The aim here is to find the strain along [11-20] under uniaxial stress at which the volume per atom of ZrTaSnSe6 (P3m1) reaches 24.579 Å³, within 0.010 Å³. This is done with calculations using r2SCAN+D3(BJ) in VASP. It should be kept in mind that runs are possible only at -0.5, 0, +0.5 and +1 %.

At 0 %, the first calculation gives 24.541 Å³. Because stretching a crystal usually gives it more volume, and the value at this point is too low, it makes sense to move to +1 %. This run gave 24.677 Å³.

Following a straight line through the last two points, the target should be reached at about +0.28 %. At +0.5 %, the closest setting available, the result is 24.610 Å³. Between 0 % and +0.5 % there are no further settings to try, and the target of 24.579 Å³ lies between their results without either being within the tolerance. The closest result is 24.610 Å³, obtained with +0.5 %. A straight line between the two points crosses the target at about +0.28 %.